Picking a crystal from films with (100) faces by its net spin moment per atom

Using PBEsol in GPAW 26.7.0 with local orbitals, we calculate the net spin moment per atom of 9 films with (100) faces one by one until a value of 0.268 μB, within 0.050 μB, turns up. For each candidate, the density of states near the Fermi level from earlier calculations is listed here.

| candidate | crystal structure | film | DOS within 0.2 eV of the Fermi level (states/eV per atom) |
|---|---|---|---|
| InCo2Sb(100) | P2_1 | 4.9 Å | 1.17 |
| CoRuSi2(100) | P2_1 | 9.1 Å | 0.48 |
| TiRuO4(100) | Cmmm | 6.5 Å | 0.69 |
| CoCu(100) | P4/nmm | 3.6 Å | 0.91 |
| CoCu4(100) | C2/m | 3.7 Å | 0.88 |
| FeCo(100) | Cmmm | 6.9 Å | 1.07 |
| CaMnSn(100) | P4/nmm | 8.9 Å | 0.86 |
| AlCo2Pt(100) | I4/mmm | 7.3 Å | 1.23 |
| TiVSiGe(100) | – | 7 Å, V at the surface | 0.77 |

For films with (100) faces, earlier results show that the net spin moment per atom is mostly larger where the density of states near the Fermi level is higher. We let this guide the search.

The first candidate is InCo2Sb(100), with a net spin moment per atom of 0.596 μB. The value is above the target. A lower density of states near the Fermi level is therefore sought, and FeCo(100) (1.07 states/eV per atom) is calculated next, giving 2.234 μB. With FeCo(100), the value moved the wrong way despite the guide, which shows that the density of states near the Fermi level does not decide everything. We carry on. A value above the target calls for a crystal with a lower density of states near the Fermi level. The choice falls on TiRuO4(100) (0.69 states/eV per atom), which yields 0.002 μB. A straight line through the last two results puts the target at a density of states near the Fermi level of about 0.74 states/eV per atom. Of the remaining candidates, TiVSiGe(100) comes closest, with 0.77 states/eV per atom, and gives 0.257 μB. The result is close enough to 0.268 μB, so we have found the crystal we were after.